### Crystals that contain tantalum screened by formation energy

Task: among 10 crystals that contain tantalum, find one with a formation energy of -0.704 eV/atom, within 0.100 eV/atom. The formation energy is calculated one candidate at a time with r2SCAN in the unnamed code. Candidates with their known mean atomic mass:

```
candidate	mean atomic mass (u)
Ca3TaO4 (Pm-3m)	46
HfTa3O8 (P4/mmm)	71
TiTaC2 (R-3m)	63
Ta2Pd5Ir5 (P2/m)	155
ScTa5 (P-62m)	158
Ba2LaTaO6 (R-3)	69
TaNb2N3 (P-6m2)	68
Sr3TaIn3Si2O14 (P321)	46
TaAlNiRu (P4mm)	92
Ba3TaNbO8 (R3m)	63
```

Earlier results for crystals that contain tantalum show that a higher mean atomic mass mostly goes with a higher formation energy. This guides the choice. ScTa5 comes first, with a formation energy of 0.302 eV/atom. The last result is above the target, so the search moves to a lower mean atomic mass. Ta2Pd5Ir5, with 155 u, gives -0.267 eV/atom. Too high. A crystal with a lower mean atomic mass comes next: TaAlNiRu, at 92 u. It gives -0.479 eV/atom. Above target, so HfTa3O8 is chosen for its lower mean atomic mass of 71 u. It yields -2.810 eV/atom. In total, four runs were made. Following the rule that guided the search, the results point to a mean atomic mass between 71 u and 92 u. No untried candidate has a mean atomic mass there. The closest one was TaAlNiRu, at -0.479 eV/atom. This ends the search without a match.